The task is to find which of 15 crystals of two elements has a maximum zone-centre phonon frequency without LO shift of 277 cm⁻¹, within 20 cm⁻¹. The maximum zone-centre phonon frequency without LO shift is computed with PET-OMAD-S in UPET, one candidate at a time.

The mean atomic mass is already known for every candidate and is listed below.

| candidate | mean atomic mass (u) |
|---|---|
| TaW (Cmmm) | 182.4 |
| ScOs2 (P6_3/mmc) | 141.8 |
| Mo2C (CdI2 type) | 68.0 |
| Hf2Ge (I4/mcm) | 143.2 |
| CdSe (zinc blende) | 95.7 |
| Mg3Pt2 (P6_3/mmc) | 92.6 |
| Li3P (P6_3/mmc) | 12.9 |
| Ga2Pd (antifluorite) | 82.0 |
| Si9Sn (Imm2) | 37.1 |
| Cu3Pt (Cu3Au type) | 96.4 |
| HfSi2 (Cmcm) | 78.2 |
| SiO2 (P6_3/mmc) | 20.0 |
| NbN (rock salt) | 53.5 |
| SiGe3 (P-4m2) | 61.5 |
| TiAl3 (I4/mmm) | 32.2 |

Earlier results for crystals of two elements show that those with a higher mean atomic mass mostly have a lower maximum zone-centre phonon frequency without LO shift. We use this to guide the choice of the next candidate.

1. Run 1: Mo2C, giving 636 cm⁻¹.
2. Too high. We move to a crystal with a higher mean atomic mass, namely ScOs2 (141.8 u), which gives 259 cm⁻¹.

That result is within the tolerance, so this crystal is the one sought.